Search for an effective hole mass target among crystals of four elements

Target: effective hole mass = 0.5 mₑ ± 0.1 mₑ. Candidates: 15 crystals of four elements. Method: PBEsol in GPAW 26.7.0, one candidate per run. The atomic positions and cell shapes come from an earlier relaxation with PBE.

Earlier calculations give the following values of band gap for the candidates.

```
candidate           band gap (eV)
VCu3SeS3 (R3m)               0.88
ScNbSi2O8 (I-4m2)            2.81
Al2In2AsP3 (Cm)              0.92
Mg2ZnCdTe4 (P1)              1.24
TiSiSn2O8 (C2/m)             1.64
BaZrAl2O6 (P4/mmm)           1.64
ScAl2GaN4 (P4mm)             0.71
Mg2Cd2Te3Se (Amm2)           1.03
Al2Ga4As3P3 (Cm)             0.95
Li3TaTe4O12 (P1)             2.98
BaSrMg4Bi4 (P-3m1)           0.42
ScAl2Ga2N5 (P1)              1.84
CaZnCd2O4 (Cm)               0.63
ScAlBi2O6 (P-6m2)            1.15
BaSrTi2O6 (P4mm)             1.79
```

Rule from earlier results, limited to crystals of four elements: a larger band gap mostly goes with a larger effective hole mass. This rule guides the choice.

Run 1: Al2In2AsP3, 0.2 mₑ.

The value is below the target, which calls for a larger band gap. Mg2ZnCdTe4, at 1.24 eV, gives 0.3 mₑ.

From a straight line through the two latest results, the band gap sought is about 1.88 eV, so ScAl2Ga2N5, whose band gap of 1.84 eV is nearest among those remaining, is calculated next. It gives 0.6 mₑ.

This crystal is the one sought, and the search ends after three runs.